Which of 17 films that contain nitrogen has an ionisation energy of 7.54 eV, to within 0.20 eV? We calculate the ionisation energy one candidate at a time with HSE06@PBE in GPAW. Before these calculations, all structures had been relaxed with PBE.

Earlier calculations give the band gap for every candidate, as listed here.

```
candidate,crystal structure,film,band gap (eV)
Mg2ZnSi3N6(010),Cm,9.2 Å,2.7
ZnSiN2(11-20),P3m1,4.6 Å,2.5
GaBPN(11-20),R3m,4.8 Å,1.4
LiSiNO(100),Pca2_1,10.5 Å,5.0
Al2Ga2PN3(110),Fmm2,9.5 Å,1.7
Ca3BN3(110),P4/mmm,12.6 Å,1.7
GaAl3N4(010),Cm,7.9 Å,3.6
MgSiN2(100),Pna2_1,5.3 Å,3.5
BN(110),zinc blende,7.7 Å,3.9
Al2GaInN4(100),I-4,9.2 Å,1.4
Si2N2O(110),Cmc2_1,9.4 Å,5.1
GaInN2(11-20),R3m,10.2 Å,1.4
YAl3N4(010),Cm,8.2 Å,3.0
Al2GaP2N(100),I-4m2,3.7 Å,2.3
Ca2NCl(11-20),P-3m1,3.6 Å,1.8
AlBN2(010),Cm,5.4 Å,3.3
AlGa5N6(10-10),P31m,4.8 Å,2.5
```

In earlier results for films that contain nitrogen, a larger band gap usually came with a higher ionisation energy. The search makes use of this.

Our first choice is MgSiN2(100), with a result of 5.71 eV.

Too low, so we pick a larger band gap. For Si2N2O(110), with 5.1 eV, we get 7.68 eV.

The search ends here, since this crystal is the one sought.